The search described here concerns the biaxial strain in its plane at which the film height of NiICl (single layer) attains 2.701 Å, allowing a deviation of 0.005 Å. It relies on calculations with PBEsol, run in GPAW 26.7.0. The set of permitted settings comprises -1.2, 0, +1.2 and +2.4 % and nothing beyond these.

At 0 %, the first run produces a value of 2.770 Å. As the value is too high and the direction of change is not yet known, a second run at +2.4 % is performed, with a result of 2.702 Å. The target is thereby reached within the tolerance, and the search closes after two runs.